Screening point defects in crystals that contain nitrogen by change in volume per atom

Which of 13 point defects in crystals that contain nitrogen has a change in volume per atom of -2.45 %, within 0.30 %? I calculated the change in volume per atom for one candidate at a time, using r2SCAN in the unnamed code. Previous calculations provide the distance to the site's neighbours for all candidates, as follows:

```
candidate   crystal structure                      defect  mean distance to neighbours (Å)
Y2Sc3N5                  R-3m                       20% O                           2.3296
TaNbN2                    P-6   H-doped, cell of 36 atoms                           2.1365
AlIn2AsN2                  Pm                      25% Se                           2.5862
MoN                  P6_3/mmc  Lu-doped, cell of 32 atoms                           2.2840
HfTiNbN3                 Imm2   P-doped, cell of 30 atoms                           2.3885
SiN2                     Pa-3  Cl-doped, cell of 48 atoms                           2.0957
Zr2Hf2TiN5                R3m  Pb-doped, cell of 40 atoms                           2.4419
Si3N4                  P6_3/m  Pt-doped, cell of 42 atoms                           2.0007
Si2CN4                   Aea2  Sn-doped, cell of 28 atoms                           1.8757
AlGa2N3                P6_3mc  Pb-doped, cell of 36 atoms                           2.2623
LiGe2N3                Cmc2_1  Sb-doped, cell of 36 atoms                           2.0772
YSc3Al2N6                  C2  Sn-doped, cell of 36 atoms                           2.2374
InN                  wurtzite                     12.5% S                           2.4925
```

In earlier results for point defects in crystals that contain nitrogen, the change in volume per atom was mostly larger where the distance to the site's neighbours was larger. I took this as the guide for the search. Pb-doped Zr2Hf2TiN5 comes first. The calculation gives 2.50 %. Since the value is too high, the next choice is Sn-doped YSc3Al2N6, whose distance to the site's neighbours is smaller at 2.2374 Å. The result is 0.91 %. The result is above the target, so I took Sb-doped LiGe2N3, with a smaller distance to the site's neighbours of 2.0772 Å. It gives 2.73 %. Contrary to expectation from distance to the site's neighbours, the result for Sb-doped LiGe2N3 lies further from the target. The search continues with another candidate. Since the value is too high, the next choice is Sn-doped Si2CN4, whose distance to the site's neighbours is smaller at 1.8757 Å. The result is -2.59 %. This is the crystal I was looking for, so the search ends here.